Which of 9 crystals of two elements has a c-axis Drude plasma energy of 8.8 eV, within 0.1 eV? We calculate the c-axis Drude plasma energy for one candidate at a time, with PBE in VASP 6.6.1. The atom positions and cell shapes come from an earlier relaxation with PBEsol.

The Fermi velocity of every candidate is already known from earlier calculations. Here they are.

```json
[
  {"candidate": "RhRu (R-3m)", "mean Fermi velocity (×10⁵ m/s)": 6.2},
  {"candidate": "RuMo (R-3m)", "mean Fermi velocity (×10⁵ m/s)": 5.7},
  {"candidate": "IrRu (P-3m1)", "mean Fermi velocity (×10⁵ m/s)": 5.4},
  {"candidate": "TaB2 (P6/mmm)", "mean Fermi velocity (×10⁵ m/s)": 8.9},
  {"candidate": "RhRu (P-3m1)", "mean Fermi velocity (×10⁵ m/s)": 4.6},
  {"candidate": "InAg2 (R-3m)", "mean Fermi velocity (×10⁵ m/s)": 11.6},
  {"candidate": "NbB2 (P6/mmm)", "mean Fermi velocity (×10⁵ m/s)": 8.3},
  {"candidate": "NiRu (R-3m)", "mean Fermi velocity (×10⁵ m/s)": 3.8},
  {"candidate": "VB2 (P6/mmm)", "mean Fermi velocity (×10⁵ m/s)": 5.0}
]
```

A rule of thumb guides the next pick. In earlier results for crystals of two elements, those with a higher Fermi velocity mostly have a higher c-axis Drude plasma energy.

The first candidate is VB2. Its c-axis Drude plasma energy comes out at 6.6 eV. The result is below the target. We turn to a crystal with a higher Fermi velocity: TaB2, at 8.9 ×10⁵ m/s. Its result is 9.5 eV. Draw a straight line through the last two points. It reaches the target at a Fermi velocity of roughly 8.0 ×10⁵ m/s. NbB2, at 8.3 ×10⁵ m/s, is the closest match left. It gives 8.8 eV. This crystal is the one that was sought, and the search stops.